We are looking for a transverse speed of sound of 2.34 km/s, within 0.08 km/s, among 13 crystals of the CsCl type. The transverse speed of sound is calculated for one crystal at a time, with PBE in VASP. We start from the mean nearest-neighbour distance of the candidates, which earlier calculations provide:

| candidate | mean nearest-neighbour distance (Å) |
|---|---|
| LaZn | 3.26 |
| TiCo | 2.58 |
| AlRu | 2.60 |
| ZrRu | 2.83 |
| SrTl | 3.57 |
| TiRu | 2.67 |
| AlRh | 2.60 |
| ScPt | 2.86 |
| HfMn | 2.74 |
| YAg | 3.16 |
| MnFe | 2.43 |
| FeRh | 2.60 |
| LiHg | 2.89 |

Among crystals of the CsCl type, a larger mean nearest-neighbour distance has mostly gone with a lower transverse speed of sound in earlier results, which tells us where to look. As a first try we take SrTl. The calculated transverse speed of sound is 1.49 km/s. This is too low, so a crystal with a smaller mean nearest-neighbour distance is chosen next: LaZn, with a mean nearest-neighbour distance of 3.26 Å. It gives 2.00 km/s. Drawing a straight line through the last two points, we expect the target near a mean nearest-neighbour distance of 3.05 Å. The closest candidate left is YAg, at 3.16 Å. Its result is 2.02 km/s. Since the result is too low, LiHg comes next. Its mean nearest-neighbour distance of 2.89 Å is smaller. The calculation gives 1.36 km/s. So LiHg did not behave as the rule of thumb predicts. The mean nearest-neighbour distance does not tell the whole story, but we continue the search. Being below the target, the result points to a smaller mean nearest-neighbour distance. For TiCo (mean nearest-neighbour distance 2.58 Å), the calculation gave 3.17 km/s. From the last two results, a straight line points to a mean nearest-neighbour distance of about 2.72 Å. Among those left, HfMn is closest with 2.74 Å. The calculation gives 2.31 km/s. So this crystal is the one we were looking for.